We sought the biaxial strain in the (001) plane at which the maximum zone-centre phonon frequency without LO shift of AlInAs2 (P-4m2) reaches 345.19 cm⁻¹, within 1.00 cm⁻¹, using LDA calculations in CP2K. The calculations are limited to -2.4, -1.2, 0, +1.2 and +2.4 %.

We started at -2.4 % and obtained 368.12 cm⁻¹. The search began at an extreme setting. That run gave a value above the target. All remaining candidates therefore lie on one side. The next run, at -1.2 %, gives 360.68 cm⁻¹.

Drawing a straight line through the last two results gives about +1.3 % for the target. The closest setting available, +1.2 %, gave 345.85 cm⁻¹. This meets the tolerance. In total, the search required three runs.